Looking for the biaxial strain in the (0001) plane that puts the minimum direct gap of Ga6PN5 (P31m) at 1.295 eV to within 0.005 eV, using PBEsol calculations in SIESTA 5.4.2. The available settings are limited to 0, +0.5, +1 and +1.5 %, and the answer must be sought among these.

Starting point 0 %, result 1.352 eV.

Since the first run already used an extreme setting and its value was too high, the search can only move one way. +0.5 % is next and gives 1.325 eV.

Going by a linear estimate, about +1.06 %. The nearest setting is +1 %, giving 1.294 eV.

This falls within the tolerance of the target, and the search ends after three runs.